Among 13 crystals that contain silicon, we look for one with a mean nearest-neighbour distance of 1.70 Å ± 0.01 Å. Candidates are calculated one by one with MACE-MPA-0+D3(BJ) in MACE 0.3.16. The mean atomic mass of each candidate is already known:

| candidate | structure | mean atomic mass (u) |
|---|---|---|
| SiO2 | P6_422 | 20.0 |
| Zr2SiGeO8 | I-4 | 34.3 |
| ZnCdSiO4 | I2_12_12_1 | 38.6 |
| Zr2TiSiO8 | I-4 | 32.2 |
| SiO2 | P4_12_12 | 20.0 |
| Si5PbN8 | R-3m | 32.8 |
| Zr3SiO8 | P-43m | 35.8 |
| MgSiO3 | C2/c | 20.1 |
| SiGeO4 | Pmmm | 27.5 |
| ZnAl2SiN4 | Pm | 25.4 |
| Mg3ZnSi4N8 | P1 | 22.7 |
| Hf2SiN4 | I-42d | 63.0 |
| Si3SnO8 | R3m | 27.6 |

For crystals that contain silicon, a higher mean atomic mass has mostly gone with a larger mean nearest-neighbour distance in earlier results, and the choice follows this.

First candidate: Zr2TiSiO8, with 1.83 Å.

Since the value is too high, the next candidate has a lower mean atomic mass: SiO2 (P6_422), with 20.0 u. Result: 1.62 Å.

The last two results give a linear estimate of about 24.6 u for the mean atomic mass. Among the rest, ZnAl2SiN4 (25.4 u) is nearest. It gives 1.81 Å.

A linear estimate puts the target at a mean atomic mass of about 22.3 u. Mg3ZnSi4N8, at 22.7 u, is the nearest remaining candidate and gives 1.82 Å.

Here the rule of thumb fails: Mg3ZnSi4N8 moved the result away from the target. Mean atomic mass is not the whole story. The search goes on. Since the value is too high, the next candidate has a lower mean atomic mass: MgSiO3, with 20.1 u. Result: 1.70 Å.

With this result the target 1.70 Å is met, and this crystal is the answer.